The task is to identify which of 13 crystals that contain magnesium has a refractive index of 1.580, within 0.040. The refractive index is calculated with PBE in Quantum ESPRESSO, one candidate at a time. For each candidate, the minimum direct gap is available from earlier calculations. The values are as follows.

```
candidate,minimum direct gap (eV)
MgSiN2 (R-3m),5.0
Sr2MgWO6 (I4/m),3.0
Mg4Se3S (Pm-3m),1.9
Mg3CdF8 (Pm-3m),4.8
MgCdTe2 (P-4m2),1.4
MgS (rock salt),3.6
Mg2SiSnN4 (I-4),2.4
SrMg2N2 (P-3m1),1.7
MgV2O6 (C2/m),2.6
MgH4Cl2O2 (C2/m),5.5
Mg2SeS (P-4m2),2.7
MgO (P6_3/mmc),3.3
Mg2Zn2SeS3 (P3m1),1.8
```

For crystals that contain magnesium, earlier results indicate that the refractive index is mostly lower where the minimum direct gap is larger. This trend is used to choose the next candidate.

1. The first calculation, for MgO, gives 1.738.
2. This is too high, so a crystal with a larger minimum direct gap is taken next. The choice is MgS, with a minimum direct gap of 3.6 eV, and it gives 2.329.
3. For MgS the result departs from the target rather than approaching it. The minimum direct gap therefore cannot be the sole guide, and further candidates are examined. Since the result is too high, the search moves to a larger minimum direct gap. The candidate MgH4Cl2O2, whose minimum direct gap is 5.5 eV, gives 1.566.

Accordingly, this is the crystal sought, and the search is concluded.